## Progress on screening crystals of four elements by Young's modulus

Which of these 10 crystals of four elements has a Young's modulus of 86.68 GPa, within 8.00 GPa? We calculate the Young's modulus one candidate at a time with PET-MAD-S 1.6 in UPET.

Earlier calculations already give the volume per atom of each candidate, listed below.

```
candidate     structure  volume per atom (Å³)
Al5In2Sb6As          Cm                  29.9
Zn2SiSnN4            Pc                  11.8
Ta2W3CN4         I4/mmm                  10.7
InBAsP             P3m1                  19.3
Mg4CdHg5Te10         C2                  34.7
Co2PdPtO4          P2/m                  10.2
YV2InO8             I-4                  11.4
Si4GeSnN8            Pm                  11.7
Sn2NClF4           Pmmm                  20.0
In8SbAsP6            Cm                  27.1
```

We lean on earlier results for crystals of four elements, in which a larger volume per atom mostly goes together with a lower Young's modulus.

First up is Al5In2Sb6As, with a Young's modulus of 66.66 GPa.

To bring the value up to the target, we chose a crystal with a smaller volume per atom, namely In8SbAsP6 at 27.1 Å³. The result is 72.16 GPa.

From the last two points, a straight line suggests a volume per atom of about 19.7 Å³. We picked Sn2NClF4, the closest remaining candidate at 20.0 Å³, and got 83.02 GPa.

So this is the crystal we were looking for, and the search ends after three runs.